# Reaching a chosen density in Pt2Si (P-62m) by adjusting the share of Si replaced by Ge

At which share of Si replaced by Ge does Pt2Si (P-62m) attain a density of 16.89 g/cm³, within 0.04 g/cm³? PBEsol calculations in Quantum ESPRESSO 7.5 address this. Within this study, simulations are restricted to 0, 33.3, 66.7 and 100 %.

A first calculation at 0 % returns 16.17 g/cm³. Here the first setting, taken from one end of the range, gave too low a result. Consequently, the search moves to 66.7 %, which gives 16.63 g/cm³. Since the previous step did not go far enough, 100 % is tried and returns 16.91 g/cm³. This lies within the tolerance of the target, so the search ends after three runs. By interpolation, a value of exactly 16.89 g/cm³ lies at about 97.6 %.